## The Fermi velocity of WMoN2 (P-3m1) as a function of biaxial strain in the (10-10) plane

The question taken up next concerns WMoN2 (P-3m1): which biaxial strain in the (10-10) plane gives it a Fermi velocity of 7.52 ×10⁵ m/s, to within 0.03 ×10⁵ m/s? It is settled by calculations with PBE in SIESTA 5.4.2. Relaxation of the crystal structures had been carried out with PBEsol before the present calculations. Calculations are available at -1, 0, +1 and +2 % and at no other settings.

We begin at 0 %, where the calculation yields 7.42 ×10⁵ m/s. Because one result cannot indicate the direction, and this one lies below the target, a second point at +2 % is calculated. It comes out at 7.00 ×10⁵ m/s. Going in the opposite direction, to -1 %, gives 7.50 ×10⁵ m/s, since the previous step had led the wrong way. Here the result agrees with the target of 7.52 ×10⁵ m/s to within the tolerance, and the search closes after three runs.